**Which share of S replaced by Te gives HfSnS4 (P2/m) the density we want**

At what share of S replaced by Te does the density of HfSnS4 (P2/m) come to 6.956 g/cm³, to within 0.090 g/cm³? I looked for it with r2SCAN+D3(BJ), run in GPAW 26.7.0. The settings available to me are 0, 25, 50, 75 and 100 %, and nothing in between.

At 75 %, the first result is 6.460 g/cm³.
That is too low. One run doesn't show which way to go, so I made a second one at 25 %. It gives 5.595 g/cm³.
The result moved away from the target. The next run, at 100 % on the other side, gives 6.952 g/cm³.
That is close enough to the target of 6.956 g/cm³, and I stopped there.